For 10 crystals of space group R3 that contain oxygen, the question is which one has a Young's modulus of 229.28 GPa within 3.00 GPa. Runs use MACE-MPA-0+D3(BJ) with MACE 0.3.16, one crystal at a time. Earlier calculations give the mean nearest-neighbour distance of each candidate, listed below.

```
candidate,mean nearest-neighbour distance (Å)
Li4Ta3NbO12,1.9383
Ti2AlCuO6,1.9059
ScIn3O6,2.1137
ScGa3O6,1.9501
Sc4Al2GaInO12,1.9611
Mg2SiSnO6,1.8903
ZrPbBi2O6,2.2139
LuAl3O6,1.9012
Lu3YO6,2.1777
NaLiTaNbO6,1.9761
```

Within crystals of space group R3 that contain oxygen, earlier data link a larger mean nearest-neighbour distance with a lower Young's modulus in most cases. This guides the choice, and the rule is not applied beyond crystals of space group R3 that contain oxygen.

A first calculation for NaLiTaNbO6 yields 164.79 GPa. Too low: the search moves to a smaller mean nearest-neighbour distance, choosing Mg2SiSnO6 (1.8903 Å). The result is 235.15 GPa. By linear estimate from the last two results, the target lies near a mean nearest-neighbour distance of 1.8975 Å. The closest remaining candidate, LuAl3O6 at 1.9012 Å, gives 267.63 GPa. The result for LuAl3O6 moved away from the target, against the rule of thumb, so the mean nearest-neighbour distance is not all that counts. The search continues. The next candidate, Sc4Al2GaInO12, has a larger mean nearest-neighbour distance of 1.9611 Å and gives 229.38 GPa. This crystal is the one sought, and the search ends after four runs.